The aim is the biaxial strain in the (100) plane that brings the density of K3TaNb2O9 (Amm2) to 5.37 g/cm³, within 0.02 g/cm³. Calculations with r2SCAN in VASP answer this. The accessible settings are limited to 0, +1.5, +3 and +4.5 %.

Starting at +4.5 %, the result is 5.04 g/cm³. As stretching a crystal usually lowers its density and the result so far is too low, the search moves to +1.5 %, giving 5.26 g/cm³. From a straight line through the last two results, the target lies at about 0.0 %. We run at 0 %, the nearest setting available, and obtain 5.38 g/cm³. This lies within tolerance, so the search stops after three runs.